Selecting crystals that contain copper by their Fermi velocity

We looked for a Fermi velocity of 4.78 ×10⁵ m/s, within 0.30 ×10⁵ m/s, among 11 crystals that contain copper. One candidate at a time was calculated with optB88-vdW in VASP. All structures were first relaxed with PBEsol, a method other than the one used here.

The candidates and their known mean atomic mass are listed below.

\begin{tabular}{lrr}
\hline
candidate & structure & mean atomic mass (u) \\
\hline
CuPd2Sb & P-6m2 & 99.5 \\
In3Cu & C2/m & 102.0 \\
VCu2 & Immm & 59.3 \\
Cu3Pt & P-6m2 & 96.4 \\
CuPd2Sn & P-6m2 & 98.8 \\
CuPd2Bi & P-6m2 & 121.3 \\
MgCuBi & half-Heusler & 98.9 \\
In3Cu & I4/mmm & 102.0 \\
CoCuAg2 & P2/m & 84.6 \\
Cu3Ru & P-6m2 & 72.9 \\
CoNi2Cu & P2/m & 60.0 \\
\hline
\end{tabular}

The search is guided by a trend seen in earlier results for crystals that contain copper. In these, a higher mean atomic mass is mostly accompanied by a higher Fermi velocity. The first candidate was In3Cu (I4/mmm), with a Fermi velocity of 12.62 ×10⁵ m/s. To lower the result, the next candidate needed a lower mean atomic mass. VCu2, with 59.3 u, gave 2.70 ×10⁵ m/s. A straight line through the last two results puts the target at a mean atomic mass of about 68.3 u. Of the remaining candidates, Cu3Ru comes nearest, at 72.9 u, and it gave 4.60 ×10⁵ m/s. It is therefore the crystal that was looked for. The search required three runs.